Below, the biaxial strain in the (0001) plane is varied for Ge2Sb2Te5 (P-3m1) until its strain normal to the plane lies within 0.20 % of -1.70 %. The calculations were done in VASP with rev-vdW-DF2. Keep in mind that runs exist for -1.6, -0.8, +0.8 and +1.6 % only.

A first calculation at +0.8 % yields -0.77 %. We know that a crystal that is stretched in a plane usually gets thinner across it. With the value too high, the next run uses +1.6 % and gives -1.57 %. The result lies within the tolerance, and no further runs are needed.